Target: a minimum direct gap of 0.71 eV for Cu2HgSiS4 (I-42m), within 0.01 eV. Setting: pressure. Method: LDA in GPAW 26.7.0. We used structures relaxed with HSE06. Calculations are available only at 0, 2, 4, 6 and 8 GPa.

Run one uses 0 GPa and gives 0.43 eV. The search began at an end of the available settings. That result falls short of the target. The next candidate is 2 GPa, on the only side left. It yields 0.51 eV. This moves toward the target but falls short. At 4 GPa, further on, the result is 0.59 eV. Still short of the target. A run further on, at 6 GPa, yields 0.65 eV. A linear estimate from the last two runs gives about 8.0 GPa. We run at 8 GPa, the closest setting, and obtain 0.72 eV. The result lies within the tolerance. The search ends after five runs.